**Strain along [110] under uniaxial stress required for a target volume per atom in ZrHfN2 (P4/mmm)**

For ZrHfN2 (P4/mmm), the strain along [110] under uniaxial stress is varied until the volume per atom is within 0.005 Å³ of 11.959 Å³. The runs use SevenNet-l3i5 in SevenNet 0.13.0. Only the following settings can be computed: -1.5, -1, -0.5 and 0 %.

The first run, at -0.5 %, gives 11.926 Å³. The last result is too low. Given that stretching a crystal usually gives it more volume, the search moves to 0 %. This setting yields 11.959 Å³. This meets the target within the tolerance. The search ends after two runs.